# Worked exercise: searching crystals of four elements for a given Debye temperature

Exercise: search 10 crystals of four elements for a Debye temperature of 184.3 K. The tolerance is 7.0 K. We calculate one candidate at a time with PBEsol+D3(BJ) in SIESTA.

Before starting, we collect the volume per atom of each candidate. These results come from earlier calculations and appear in the table below.

```
candidate	volume per atom (Å³)
MgZnIn4S8 (F-43m)	21.64
Zn2HgTe2Se (I-4m2)	28.01
Cd3HgSe2S2 (Pmm2)	26.05
Cu2HgSnSe4 (I-4)	24.23
MgZnGe2As4 (I-4)	23.20
Ga3AsPN (Imm2)	17.46
SrBiSbO6 (P312)	15.30
Sr6SnPbO2 (Fm-3m)	25.62
Mg2HgTe2Se (I-4m2)	30.80
GaInAsP (Pmm2)	23.79
```

Earlier results give us a guide for crystals of four elements. In them, the volume per atom and the Debye temperature mostly move in opposite directions. So a larger volume per atom points to a lower Debye temperature. We start with Ga3AsPN. The calculation gives 402.9 K. That value is too high. A larger volume per atom should help, so we try Zn2HgTe2Se (28.01 Å³). The result is 175.0 K. We draw a straight line through the last two results. It reaches the target near a volume per atom of 27.58 Å³. The closest candidate left is Cd3HgSe2S2 (26.05 Å³), which gives 160.9 K. The rule of thumb fails for Cd3HgSe2S2. Its result lies further from the target. The volume per atom is only a rough guide, and we continue. We are below the target. We therefore move to a smaller volume per atom. The candidate Cu2HgSnSe4 has 24.23 Å³ and gives 185.7 K. This is within the tolerance. So this crystal is the one we were looking for.